**A step-by-step screen of crystals of space group Cm for a wanted band gap**

In this example we have 14 crystals of space group Cm and want to find one whose band gap is 0.49 eV, within 0.10 eV. The band gap is calculated for one candidate at a time, using LDA in VASP 6.6.1. It is important to know that the atomic positions and cell shapes came from an earlier relaxation with PBE.

We already know the mean atomic mass for all candidates, and it is listed below.

```
candidate,mean atomic mass (u)
Si7Ge3,41.4
ZrSiN2O,32.7
InAgHg2Se4,117.5
ZrHf2SnO8,57.9
Ti6TaVC4,47.3
Ge2TeS,76.2
Ge2SnTe3,107.8
Nb3Co5Ni3,68.1
Ga2Pt3Sn2,137.4
GePb4C3,117.2
Al3GaO6,24.7
Sc2SiGeO7,27.5
YScAlInN4,41.5
TaW3Mo3,145.8
```

Earlier results for crystals of space group Cm show that those with a higher mean atomic mass mostly have a smaller band gap, and we can use this to guide our choice. Our first choice is Ga2Pt3Sn2. Its band gap turns out to be 0.00 eV. That falls short of the target, so we move to a lower mean atomic mass and calculate InAgHg2Se4 (117.5 u). The result is 0.00 eV. To bring the value up toward the target, we pick a crystal with a lower mean atomic mass, namely Ge2SnTe3 with 107.8 u. It yields 0.47 eV. That is close enough to 0.49 eV, which makes this crystal the one we wanted. We needed three runs to find it.